### Finding the pressure that sets the volume per atom of NaMo2O4 (I4_1/amd)

For NaMo2O4 (I4_1/amd), we search for the pressure that gives a volume per atom of 11.03 Å³ within 0.05 Å³. The runs use PBEsol in Quantum ESPRESSO. Calculations are available only at 0, 3, 6 and 9 GPa.

The search begins at 0 GPa, with a result of 11.47 Å³.

The value so far is too high. Since pressure lowers the volume per atom, the next run uses 3 GPa. It gives 11.06 Å³.

The result lies within the tolerance. The search ends after two runs.